The aim here is to find the biaxial strain in the (0001) plane at which the band gap of CaLiGaAs2 (P3m1) reaches 1.30 eV, within 0.02 eV. Calculations with r2SCAN0 in VASP provide the answer. These calculations started from structures already relaxed with PBEsol. Runs are available at -3.6, -2.4, -1.2 and 0 % and at no other settings.

At 0 %, the opening run comes out at 1.14 eV.

Since the opening run was already at an extreme setting and fell short, the search could only move in one direction from there. It turned next to -1.2 %, which yields 1.29 eV.

That falls inside the tolerance, which brings the search to a close.